Calculations with PBEsol in VASP are used to find, among 11 crystals that contain scandium, a crystal whose effective hole mass equals 0.416 mₑ to within 0.060 mₑ. Only one candidate is calculated at a time. Earlier calculations provide the band gap of every candidate, as summarised in the table below.

```
candidate,structure,band gap (eV)
Sc4GaN5,I4/m,0.48
ScBiTeO2,I4mm,0.63
YSc3Pt4Sb4,P-43m,0.65
Sc2SnPbO6,R3,2.26
Sc6GaInN8,C2/m,0.55
ScInO3,R-3c,1.89
LuSc2AlO6,P-6m2,3.45
Sc2AlN3,Cm,1.26
YSc2AlGaN5,Cm,0.82
LaScO3,I4/mcm,3.21
ScAsO4,Cmmm,0.78
```

Earlier results for crystals that contain scandium show that those with a larger band gap mostly have a larger effective hole mass. This was used to guide the choice of candidates.

Starting with ScInO3, a value of 0.739 mₑ is obtained. A crystal with a smaller band gap is required because the result lies above the target. Sc2AlN3, with a band gap of 1.26 eV, is calculated next and gives 0.421 mₑ. As this value lies within the tolerance of the target, the search among the crystals was concluded with this candidate.